Among 10 crystals that contain aluminium, we look for one with an effective hole mass of 0.165 mₑ, within 0.030 mₑ. Each candidate is calculated in turn, using LDA in PySCF. The crystal structures had been relaxed beforehand with a different method, PBE.

The band gap of each candidate is known from earlier calculations and is listed below.

| candidate | band gap (eV) |
|---|---|
| ScAlGaN3 (P3m1) | 1.258 |
| AlBN2 (P3m1) | 3.938 |
| Al4AsP3 (P-43m) | 1.302 |
| Al4As3P (P-43m) | 1.410 |
| Al4Sb3As (P-43m) | 0.675 |
| AlGaPN (Pmc2_1) | 0.637 |
| ScAlInN3 (P3m1) | 1.543 |
| Al4SbAs3 (P-43m) | 0.659 |
| Al2SeS (Pmn2_1) | 1.647 |
| AlInCdTe4 (I-4) | 1.132 |

Among crystals that contain aluminium, a larger band gap has mostly gone together with a larger effective hole mass in earlier results, and we use this to choose.

Our first choice is Al4AsP3. Its effective hole mass is 0.299 mₑ. Too high. The next candidate, Al4Sb3As, has a smaller band gap (0.675 eV) and gives 0.154 mₑ. So this crystal is the answer, matching 0.165 mₑ closely enough.